## Matching a target effective hole mass within a set of crystals of 5 elements

The task is to find, among 10 crystals of 5 elements, a crystal with an effective hole mass of 0.46 mₑ within 0.06 mₑ. We calculate one candidate after another with PBEsol, using VASP 6.6.1. Each candidate's band gap is known from earlier calculations. The values are as follows.

```
candidate,structure,band gap (eV)
Y2Sc3Al3InN9,P31m,1.0
GaInCu2W4O16,C2,0.7
MgHfZnSnO6,R3,3.1
Al3Ga2InAs2P4,Cm,1.2
YSc3GaInN6,Cm,1.1
ZnCd3Te2SeS,Cm,0.5
Mg3HgTe2SeS,P3m1,0.5
Ta2BiPS4O4,Cm,2.1
Al2Ga2SbAsP2,C2,0.9
Al3GaAg4Te4Se4,C2,0.7
```

The choice follows a trend from earlier results. In crystals of 5 elements, the effective hole mass is mostly larger when the band gap is larger.

For the first candidate, Ta2BiPS4O4, we obtain 1.57 mₑ.

To bring the result down, we look for a crystal with a smaller band gap. Y2Sc3Al3InN9, at 1.0 eV, gives 0.48 mₑ.

This matches 0.46 mₑ within the tolerance, so the search ends here after two runs.